At which thickness of a film with (001) faces does the density of states near the Fermi level of TiNiSi (Pnma) reach 0.834 states/eV per atom, within 0.020 states/eV per atom? LDA calculations in CP2K answer this. Structures were relaxed beforehand with PBEsol. Runs can be done only at 3.5, 7, 10.4 and 13.9 Å.

The run at 3.5 Å comes first and returns 1.179 states/eV per atom. The first run used an end setting of the range and its result was too high, so only settings on one side remain. The next is 7 Å, which gives 1.031 states/eV per atom. The step was in the right direction but fell short. Continuing to 10.4 Å gives 0.831 states/eV per atom. That meets the target 0.834 states/eV per atom within the tolerance. Search complete after three runs.